Among 8 crystals of four elements, one with an effective hole mass of 3.04 mₑ is sought, within 0.05 mₑ. The candidates are calculated one by one with PBE in SIESTA 5.4.2. The table below lists the band gap of each candidate. These values come from earlier calculations.

| candidate | structure | band gap (eV) |
|---|---|---|
| LuYSc2O6 | Pm | 2.99 |
| K2AuSbCl6 | Fm-3m | 0.34 |
| Na3LiNb4O12 | R3 | 3.95 |
| ScAlInN3 | Cm | 1.78 |
| K2ScAuCl6 | Fm-3m | 2.12 |
| ZnSnTeSe | P3m1 | 0.49 |
| Sc2AlGaO6 | P-6m2 | 2.90 |
| Ti2SnPbO6 | Fm-3m | 1.30 |

Among crystals of four elements, a larger band gap usually goes with a larger effective hole mass. The search uses this to pick the next candidate.

The first candidate is ScAlInN3. Its effective hole mass comes out as 1.52 mₑ. This is too low. So a crystal with a larger band gap is next: LuYSc2O6, with 2.99 eV. It gives 0.93 mₑ. LuYSc2O6 did not follow the tendency. Its result is further from the target. The band gap is not the whole story, and the search goes on. As the value is below the target, Na3LiNb4O12 is chosen next for its larger band gap of 3.95 eV, and it gives 3.06 mₑ. The result is within the tolerance of the target. This crystal is the answer, found after three runs.